## Finding a crystal with a chosen electronic permittivity among crystals of space group Cmmm

We search 13 crystals of space group Cmmm for an electronic permittivity of 1.8. The tolerance is 0.2. Candidates are calculated one at a time with PBEsol in VASP. For each candidate, earlier calculations provide the band gap. These values are collected below.

| candidate | band gap (eV) |
|---|---|
| Mg3ZnS2O2 | 2.16 |
| Hf2GeSnO8 | 1.93 |
| CaBrCl | 4.71 |
| TaBiO4 | 1.69 |
| NbGaF8 | 3.48 |
| HfTi3O8 | 1.96 |
| K2Ca2BrCl5 | 4.44 |
| KAlF4 | 6.65 |
| TiGe2SnO8 | 1.67 |
| YTlBr4 | 2.75 |
| ZnCdF4 | 2.83 |
| ZrHf2TiO8 | 2.58 |
| Si3CO8 | 2.06 |

We know something from earlier results. In crystals of space group Cmmm, the electronic permittivity is mostly lower when the band gap is larger. The search uses this.

We calculate CaBrCl first. Its electronic permittivity is 3.1.

The last result is too high. So the next candidate has a larger band gap: KAlF4, at 6.65 eV. It gives 1.9.

The target was 1.8. This crystal meets it, so the search stops here.